To find the biaxial strain in the (001) plane at which the density of LuYGa2In4 (Pmm2) is 8.013 g/cm³, within 0.010 g/cm³, I ran a series of calculations with PBEsol in VASP 6.6.1. I should add that I can only run the calculations at 0, +1, +2 and +3 % and at nothing in between.

My starting point was 0 %, and the result there was 8.214 g/cm³. The value so far was too high, and since stretching a crystal usually lowers its density, the next setting had to lie on the side that corrects this. I chose +2 %, which gave 8.018 g/cm³. Since this lies within the tolerance, the search was complete after two runs.